This search looks for the share of S replaced by Te that brings the mean nearest-neighbour distance of GaS (single layer) to 2.5845 Å, to within 0.0100 Å, using PBE in VASP 6.6.1. Because runs can only be performed at 0, 25, 50, 75 and 100 %, the question comes down to choosing among these settings.

The first run, at 50 %, gives 2.4505 Å. The result lies below the target. To find out which way to go, a second run is made at 0 %, and it gives 2.3579 Å. That moved away from the target, so the search turns around and tries 75 % on the other side, obtaining 2.5273 Å. Heading the right way but not yet far enough, the search pushes on to 100 %, where the result is 2.5870 Å. That is within the tolerance, so the search ends there, after four runs.

Here is the full set of runs, in the order in which they were performed.

| share replaced (%) | mean nearest-neighbour distance (Å) |
|---|---|
| 50 | 2.4505 |
| 0 | 2.3579 |
| 75 | 2.5273 |
| 100 | 2.5870 |